### Worked example: the pressure at which Cu2P2O7 (C2/m) reaches a given mean nearest-neighbour distance

The task is to find the pressure at which Cu2P2O7 (C2/m) has a mean nearest-neighbour distance of 1.596 Å, within 0.001 Å. Each trial is a PBEsol calculation in VASP. We are restricted to the settings 0, 3, 6 and 12 GPa, since runs are possible at these and at no others.

We begin at 0 GPa and obtain 1.603 Å. Our value is too high at this stage. Since pressure usually brings the atoms closer together, the next setting to try is 6 GPa, and it gives 1.596 Å. We are within the tolerance, so the search is complete.